Calculations with rigid-ion Morse, performed with LAMMPS, are used to establish at which biaxial strain in the (001) plane the volume per atom of SnO2 (rutile) comes to 11.956 Å³ within 0.020 Å³. The settings open to calculation are restricted to -3, -2, -1 and 0 %.

At −1 %, the first run yields 11.805 Å³.

Because the current result is too low and stretching a crystal usually gives it more volume, the search proceeds to 0 %. The value found there is 11.966 Å³. The tolerance is thereby met, and no further runs are needed.